### Matching a wanted density of states near the Fermi level across films that contain strontium

Goal: a density of states near the Fermi level of 0.43 states/eV per atom, within 0.01 states/eV per atom, among 9 films that contain strontium. Candidates are calculated singly with PBE in the unnamed code.

Table: mean nearest-neighbour distance for each candidate, taken from earlier calculations.

```
candidate          crystal structure                     film  mean nearest-neighbour distance (Å)
SrCu4As2(10-10)                 R-3m                    6.1 Å                               2.4920
BaSrCuO3(100)                   Pmmn                    3.7 Å                               2.1195
SrCu2O3(100)                    Pmmn                    6.0 Å                               2.0198
SrEuO2(110)                   P4/mmm                    7.7 Å                               2.5010
Sr4In2PN(010)                   Amm2                    5.9 Å                               2.7693
Ba5SrAl4Si4(010)                   –  10 Å, Sr at the surface                               2.8786
SrRuO3(001)                     Pnma                   11.2 Å                               2.0635
Sr2La3C10(110)                     –  14 Å, Sr at the surface                               1.7362
Ba6Sr4Pd5O15(100)                  –  10 Å, Sr at the surface                               2.2022
```

Among films that contain strontium, a larger mean nearest-neighbour distance mostly goes with a higher density of states near the Fermi level, as earlier results show. The search uses this to pick candidates.

For the first candidate, SrEuO2(110), the result is 0.66 states/eV per atom. The value exceeds the target. A crystal with a smaller mean nearest-neighbour distance is next, SrCu2O3(100) with 2.0198 Å, and it gives 0.64 states/eV per atom. Above the target: the next choice is Sr2La3C10(110), with a smaller mean nearest-neighbour distance of 1.7362 Å, giving 0.23 states/eV per atom. The search ends without a match. From the results so far and the rule that guided the search, the wanted crystal should have a mean nearest-neighbour distance between 1.7362 Å and 2.0198 Å. None of the untried candidates falls in that range. The closest result is that of Sr2La3C10(110), with 0.23 states/eV per atom.